Finding a crystal with the wanted volume per atom among crystals that contain barium

The aim is to find, among 12 crystals that contain barium, one whose volume per atom is 12.8 Å³ to within 0.2 Å³. Each candidate is calculated in turn with SevenNet-l3i5, using SevenNet 0.13.0.

For every candidate, the mean atomic mass is known in advance. Here they are:

```
candidate              mean atomic mass (u)
BaTi2SnO6 (P4/mmm)                     44.8
Ba3ZrSnPbO9 (Amm2)                     64.9
Ba3RuSn2O9 (P-3m1)                     59.6
Ba2ScNbO6 (P4/mmm)                     50.9
Ba2SrHfTi2O9 (P3m1)                    52.0
BaMgGe (half-Heusler)                  78.1
BaSrZrHfO6 (P4_2/mmc)                  59.1
BaSrHfSnO6 (F-43m)                     61.8
BaCaRu2O6 (P4/mmm)                     47.6
BaCaInRuO6 (F-43m)                     48.9
Ba3SrNb2O9 (P6_3/mmc)                  55.3
BaCaNb2O6 (P4/mmm)                     45.9
```

Past results for crystals that contain barium point the way: a higher mean atomic mass has mostly come with a larger volume per atom, and the choice follows from that.

We start with Ba2SrHfTi2O9, which gives a volume per atom of 13.5 Å³. The result is too high, so the next mean atomic mass should be lower. BaCaInRuO6 has 48.9 u. It gives 13.8 Å³. This time the rule of thumb did not hold: BaCaInRuO6 took us further from the target. So the mean atomic mass is not all that matters here. The search goes on. Being too high, this points towards a lower mean atomic mass. The candidate BaCaRu2O6, with a mean atomic mass of 47.6 u, gives 12.7 Å³. This is the crystal we were looking for, so the search stops here.